Out of 11 single layers, the search looks for one with an electron affinity of 4.92 eV ± 0.06 eV. Each candidate is calculated in turn with PBEsol in SIESTA 5.4.2. Structural relaxation was carried out separately, with PBE, before the properties were computed. Values of band gap from earlier calculations are available for all candidates and are shown here.

```
candidate  band gap (eV)
SiGe5P6            1.548
ZrSnS4             0.180
Zr2Se3S            0.510
Sn2Se3S            0.782
Si5GeP6            1.799
GeP                1.617
Si2GeP3            1.740
SiP                1.810
Sc4Se3S3           1.538
Sc4Te3Se3          0.713
PtSnS4             1.214
```

For single layers, earlier results indicate that band gap and electron affinity mostly move in opposite directions. Candidates with a larger band gap are therefore expected to have a smaller electron affinity.

For Si5GeP6, the first crystal calculated, the electron affinity is 3.89 eV.

This result is too low. A crystal with a smaller band gap is therefore next. This is PtSnS4, with a band gap of 1.214 eV. It gives 4.91 eV.

As the result falls within the tolerance, this crystal is the one the search was for.